At what strain along [100] under uniaxial stress does Al2In2S5O (C2) reach a volume per atom of 17.62 Å³, within 0.01 Å³? To find out, I run calculations with PBEsol in the unnamed code. For reference, the settings that can be run are -2, -1, 0, +1 and +2 %. Values in between cannot be computed directly.

I start at +2 %, which gives 17.87 Å³. So far the result is too high. It is known that stretching a crystal usually gives it more volume. That points to 0 % as the next setting, and it gives 17.75 Å³.

From the last two runs, a linear estimate gives -2.2 %. The closest setting available is -2 %, and it gives 17.62 Å³. This meets the target of 17.62 Å³ within the tolerance, which ends the search.